# Screening of crystals of two elements for maximum lasting d-shell moment

The search seeks, among 11 crystals of two elements, one with a maximum lasting d-shell moment of 4.509 μB to within 0.100 μB, calculating each candidate in turn with PBEsol+DMFT in w2dynamics. Before these calculations, the structures were relaxed with PBEsol. The DMFT results are for the paramagnetic state at 600 K. Earlier calculations provide the maximum instantaneous d-shell moment for every candidate, as shown below.

```json
[
  {"candidate": "Mn3N2", "structure": "I4/mmm", "max. instantaneous moment of a d shell (μB)": 3.9},
  {"candidate": "MnGe2", "structure": "I4/mcm", "max. instantaneous moment of a d shell (μB)": 2.2},
  {"candidate": "Mn3Pt", "structure": "Cu3Au type", "max. instantaneous moment of a d shell (μB)": 2.5},
  {"candidate": "Co5B2", "structure": "C2/c", "max. instantaneous moment of a d shell (μB)": 1.5},
  {"candidate": "Mn3Pt", "structure": "P-4m2", "max. instantaneous moment of a d shell (μB)": 3.3},
  {"candidate": "VZn3", "structure": "Fmmm", "max. instantaneous moment of a d shell (μB)": 3.2},
  {"candidate": "FePt", "structure": "P4/mmm", "max. instantaneous moment of a d shell (μB)": 2.8},
  {"candidate": "NbN", "structure": "WC type", "max. instantaneous moment of a d shell (μB)": 1.6},
  {"candidate": "TaMo", "structure": "CsCl type", "max. instantaneous moment of a d shell (μB)": 1.7},
  {"candidate": "ZrTi", "structure": "P-6m2", "max. instantaneous moment of a d shell (μB)": 1.7},
  {"candidate": "MnS", "structure": "wurtzite", "max. instantaneous moment of a d shell (μB)": 4.5}
]
```

In earlier results for crystals of two elements, those with a larger maximum instantaneous d-shell moment mostly showed a larger maximum lasting d-shell moment. Candidates are chosen with this in mind.

The first candidate, Mn3Pt (Cu3Au type), gives a maximum lasting d-shell moment of 1.418 μB. Since the value is too low, MnS follows, with its larger maximum instantaneous d-shell moment of 4.5 μB. The result is 4.457 μB. This crystal is therefore the one sought, and the search ends.